Calculations with rVV10 in the unnamed code locate the biaxial strain in the (0001) plane that brings the strain normal to the plane of ZrS2 (R-3m) to 0.6 %, within 0.1 %. Results are available solely for -1, -0.5, +0.5 and +1 %.

Initially, at −0.5 %, the value is 0.3 %.

The result is too low, and because a crystal that is stretched in a plane usually gets thinner across it, the correction points toward −1 %. The run there gives 0.6 %.

The target of 0.6 % is thus met within the tolerance.